The task: find the strain along [001] under uniaxial stress at which AlInAsP (Pmm2) has a minimum direct gap of 1.089 eV, give or take 0.010 eV. Each trial is a PBEsol calculation run in VASP. Keep in mind that results can be obtained for -1.5, 0, +1.5 and +3 % only, so those are the settings we can check.

The first run, at 0 %, gives 1.028 eV. The value is below the target, but a single run does not show the direction. A second run at +3 % gives 0.892 eV. From the last two results, a straight line suggests about −1.3 %. So we try −1.5 %, the nearest available setting. The result is 1.085 eV. We are within the tolerance now, and the search stops.